Finding the strain along [100] under uniaxial stress at which Hf2NbVO8 (Cmm2) reaches a chosen volume per atom

Using VASP with PBEsol, several runs were made to find the strain along [100] under uniaxial stress at which Hf2NbVO8 (Cmm2) has a volume per atom of 11.454 Å³, allowing a difference of 0.010 Å³. Calculations can only be carried out at the following settings: -3, -2, -1 and 0 %.

The first run, at 0 %, gives 11.604 Å³.

The current result is too high. From physics it is known that stretching a crystal usually gives it more volume. Following this, the next run used -2 % and gave 11.448 Å³.

The result is within the tolerance, so the search is complete after two runs.

Interpolation between the runs gives about -1.92 % as the setting for exactly 11.454 Å³.